**Target change in volume per atom within a set of point defects in crystals that contain arsenic**

Which of 9 point defects in crystals that contain arsenic has a change in volume per atom of 1.469 %, within 0.070 %? To answer this, candidates are calculated one after another using PBEsol in the unnamed code. Earlier calculations give the following values of distance to the site's neighbours for the candidates.

| candidate | crystal structure | defect | mean distance to neighbours (Å) |
|---|---|---|---|
| AlIn5As2P4 | Cm | N-doped, cell of 36 atoms | 2.18 |
| AlIn2AsN2 | Pm | Zn-doped, cell of 24 atoms | 2.17 |
| Ga7As3P4 | R3 | Zn-doped, cell of 28 atoms | 2.38 |
| Mg2Si2AsP3 | C2 | 4.17% S | 2.44 |
| Zn2Sn2SbAs3 | C2 | Hg-doped, cell of 32 atoms | 2.64 |
| Ga2InAs3 | Cm | Te-doped, +0.8% biaxial strain in the (10-10) plane, cell of 24 atoms | 2.72 |
| AlInAsP | R3m | S-doped, +3% biaxial strain in the (0001) plane, cell of 28 atoms | 2.60 |
| AlGa4InAs2P4 | Cm | Se-doped, cell of 36 atoms | 2.56 |
| Cu3AsSe4 | I-42m | Sb-doped, cell of 32 atoms | 2.55 |

Among point defects in crystals that contain arsenic, a larger distance to the site's neighbours has mostly gone with a larger change in volume per atom in earlier results. This trend is used to choose which candidate to try. Mg2Si2AsP3 with 4.17% S is taken first, and its change in volume per atom is −0.414 %. Since the result is below the target, Te-doped Ga2InAs3 is chosen next for its larger distance to the site's neighbours of 2.72 Å. Its result is 2.196 %. Linear estimate from the last two results: distance to the site's neighbours about 2.64 Å. Closest remaining candidate: Hg-doped Zn2Sn2SbAs3, at 2.64 Å. Result: 1.457 %. This meets the target of 1.469 % to within tolerance, and the search among the crystals ends.